To find the crystal among 10 crystals that contain oxygen whose shear modulus is 30 GPa, within 3 GPa, the candidates were calculated one by one with MACE 0.3.16 at the MACE-MPA-0 level.

The table below gives the formation energy for each candidate, taken from earlier calculations.

| candidate | structure | formation energy (eV/atom) |
|---|---|---|
| SiGeSn2O8 | I-4 | -1.9408 |
| TiSnO3 | cubic perovskite | -2.3369 |
| TiBe2GeO6 | R3 | -2.4272 |
| KInP2O7 | C2 | -2.2928 |
| SnSiO4 | Pnc2 | -2.1652 |
| Rb4GeO4 | P-1 | -1.7142 |
| YGaO3 | Pnma | -2.8540 |
| Cd4SiGeO8 | I-4 | -1.7269 |
| Mg4Ta2O9 | P3c1 | -2.9687 |
| Sc2TeO2 | I4/mmm | -2.8585 |

For crystals that contain oxygen, earlier results indicate that a higher formation energy usually goes together with a lower shear modulus. This helped in deciding which candidate to try. The search begins with TiSnO3, for which the calculation gives 79 GPa. Because the last result is too high, Rb4GeO4 was taken next, as its formation energy of -1.7142 eV/atom is higher, and the calculation gives 9 GPa. According to a straight line through the last two results, a formation energy of about -1.9010 eV/atom should meet the target. The closest of the remaining crystals is SiGeSn2O8, with -1.9408 eV/atom, which gives 49 GPa. A linear estimate from the last two results places the target near a formation energy of -1.8332 eV/atom. Among the candidates left, Cd4SiGeO8 is closest at -1.7269 eV/atom, and its result is 16 GPa. Because none of the untried candidates has a formation energy between -1.9408 eV/atom and -1.7269 eV/atom, which is where the results and the search rule place the wanted crystal, we stopped after four runs. The closest value belonged to Cd4SiGeO8, namely 16 GPa.